This search asks which of 9 crystals with the rock-salt structure that contain bismuth reaches a formation energy of -0.641 eV/atom, with a tolerance of 0.010 eV/atom. The calculations use PET-OMat-S in UPET 0.3.1 and treat the candidates one by one.

The table below lists the mean nearest-neighbour distance of all candidates, taken from calculations done earlier.

<table>
<tr><th>candidate</th><th>mean nearest-neighbour distance (Å)</th></tr>
<tr><td>LuBi</td><td>3.1222</td></tr>
<tr><td>TbBi</td><td>3.1779</td></tr>
<tr><td>ScBi</td><td>3.0200</td></tr>
<tr><td>HoBi</td><td>3.1547</td></tr>
<tr><td>YBi</td><td>3.1701</td></tr>
<tr><td>LaBi</td><td>3.3312</td></tr>
<tr><td>BiSb</td><td>3.2015</td></tr>
<tr><td>SmBi</td><td>3.2221</td></tr>
<tr><td>DyBi</td><td>3.1660</td></tr>
</table>

Earlier work on crystals with the rock-salt structure that contain bismuth shows a trend that helps here, since a larger mean nearest-neighbour distance tends to come with a lower formation energy. Following this trend, we can pick the next candidate more sensibly. The first candidate is TbBi, and the calculation gives a formation energy of -0.864 eV/atom. That falls short of the target, so we move to a smaller mean nearest-neighbour distance and calculate HoBi (3.1547 Å). The result is -0.814 eV/atom. Since the result is too low, the next candidate should have a smaller mean nearest-neighbour distance. LuBi, at 3.1222 Å, gives -0.692 eV/atom. The result is too low. Following our rule, we turn to ScBi, which has a smaller mean nearest-neighbour distance of 3.0200 Å, and obtain -0.646 eV/atom. Since this result falls within the tolerance, we have found the crystal that matches -0.641 eV/atom, after four runs.